Target for this search: a volume per atom of 26.331 Å³, within 0.300 Å³, among 11 crystals of space group Pm-3m that contain nitrogen. The candidates are calculated one by one with PBEsol in VASP.

The mean atomic mass is already known for every candidate and is listed below.

<table>
<tr><th>candidate</th><th>mean atomic mass (u)</th></tr>
<tr><td>Nb4N</td><td>77.13</td></tr>
<tr><td>Al3NiN</td><td>30.73</td></tr>
<tr><td>Zr3VN4</td><td>47.58</td></tr>
<tr><td>Ti3AlN4</td><td>28.33</td></tr>
<tr><td>Sc3SnN</td><td>53.52</td></tr>
<tr><td>ScIn3N4</td><td>55.68</td></tr>
<tr><td>Cr3PtN</td><td>73.02</td></tr>
<tr><td>In4C3N</td><td>63.66</td></tr>
<tr><td>MnFe3N</td><td>47.30</td></tr>
<tr><td>La3ScN</td><td>95.14</td></tr>
<tr><td>Mn3CuN</td><td>48.47</td></tr>
</table>

For crystals of space group Pm-3m that contain nitrogen, previous results indicate that the volume per atom is mostly larger when the mean atomic mass is higher. This is used to order the candidates. Starting with Sc3SnN, the result was 17.140 Å³. The result falls short of the target. The next candidate is therefore Nb4N, whose mean atomic mass is higher at 77.13 u. Its result was 15.383 Å³. The result for Nb4N moved away from the target, contrary to the rule of thumb. The mean atomic mass is evidently not the sole factor. The search continues. As the value is too low, the search moved to a higher mean atomic mass, choosing La3ScN (95.14 u). The calculation gave 26.340 Å³. This identifies the crystal in question, and no further candidates were examined.